Longitudinal speed of sound as a selection criterion within crystals of three elements

The aim is to find, among 10 crystals of three elements, a crystal whose longitudinal speed of sound is 4.94 km/s to within 0.08 km/s. The longitudinal speed of sound was computed with PET-OMat-S in UPET 0.3.1, one candidate at a time. The table below lists the mean atomic mass of each candidate, which is already known.

```json
[
  {"candidate": "Li2GaNi3 (R-3m)", "mean atomic mass (u)": 43.28},
  {"candidate": "Ag2SnTe3 (Cmc2_1)", "mean atomic mass (u)": 119.54},
  {"candidate": "Ir4SiGe (R-3m)", "mean atomic mass (u)": 144.93},
  {"candidate": "CoPdPt (P3m1)", "mean atomic mass (u)": 120.14},
  {"candidate": "Hf3Fe8W (P3m1)", "mean atomic mass (u)": 97.17},
  {"candidate": "Al3GaRu2 (C2)", "mean atomic mass (u)": 58.80},
  {"candidate": "WMoO6 (P2_1)", "mean atomic mass (u)": 46.97},
  {"candidate": "KMgF3 (cubic perovskite)", "mean atomic mass (u)": 24.08},
  {"candidate": "Si3Ge2Sn (Cm)", "mean atomic mass (u)": 58.04},
  {"candidate": "Si4GeSn3 (P2)", "mean atomic mass (u)": 67.64}
]
```

For crystals of three elements, earlier results indicate that the longitudinal speed of sound is mostly lower where the mean atomic mass is higher. The choice of candidates follows this trend.

We started with Ir4SiGe, which gives 4.26 km/s. This is below the target, so we turned to Ag2SnTe3, whose mean atomic mass of 119.54 u is lower. Its result is 2.96 km/s. Here the rule of thumb does not hold: Ag2SnTe3 moves the result away from the target. Other factors besides the mean atomic mass evidently matter, and the search continues. Since the result is too low, we moved to a lower mean atomic mass and calculated Li2GaNi3 (43.28 u), obtaining 5.39 km/s. From the last two results, a straight line suggests a mean atomic mass of about 57.40 u. The nearest candidate still available is Si3Ge2Sn, with 58.04 u, and its result is 5.46 km/s. For Si3Ge2Sn, the value moved away from the target instead of toward it. Clearly the mean atomic mass is not the only factor, but the search goes on. Since the result is too high, we moved to a higher mean atomic mass and calculated Si4GeSn3 (67.64 u), obtaining 4.89 km/s. This crystal therefore meets the requirement, and no further candidates need to be calculated.